## A target Debye temperature and where to find it among crystals that contain aluminium

The goal is a Debye temperature of 516.44 K, within 20.00 K, found among 16 crystals that contain aluminium. The Debye temperature of each candidate is calculated in turn with r2SCAN in the unnamed plane-wave code.

The candidates and their known mean atomic mass are as follows.

```
candidate    structure  mean atomic mass (u)
AlGaInSb3       P6_3mc                    96
AlCuSe2          I-42d                    62
AlAg           WC type                    67
AlGa2Sb3        C222_1                    89
Sc3AlN4         P4/mmm                    27
AlCuRu2          I-4m2                    73
ScZnAlO4           R3m                    29
Al2SbAs          P-4m2                    63
Al3GaIn2As6       P3m1                    69
Al2GeC        P6_3/mmc                    35
ZnAlGaO4          Imma                    32
TiAlRu2        Heusler                    69
TiAl2W3C2         P3m1                    85
Al4Pt           I4/mmm                    61
AlInO3             R3c                    38
Al2CoCu        Heusler                    44
```

For crystals that contain aluminium, the mean atomic mass and the Debye temperature have mostly moved in opposite directions in earlier results. So we pick candidates with that in mind.

1. The first candidate is ScZnAlO4. Its Debye temperature comes out at 621.56 K.
2. Since the result is too high, we turn to AlInO3, which has a higher mean atomic mass (38 u). It gives 638.69 K.
3. With AlInO3 the result moved further from the target, so the mean atomic mass is only a rough guide. We continue. Since the result is too high, we turn to Al2CoCu, which has a higher mean atomic mass (44 u). It gives 510.41 K.

That matches 516.44 K within the tolerance, so this is our crystal.